For SiO2 (C2), the biaxial strain in the (001) plane is sought at which the mean nearest-neighbour distance comes to 1.590 Å, with a tolerance of 0.001 Å. Each run is a Vashishta calculation in LAMMPS 22 Jul 2025. Calculations are available only at -1, 0, +1 and +2 %.

At 0 %, the starting point, the value is 1.593 Å.
It is known that stretching a crystal usually moves its atoms apart. Given a result that is too high, the search continued with −1 %, which gave 1.590 Å.
The result is close enough to 1.590 Å to lie within the tolerance, so the search stops here.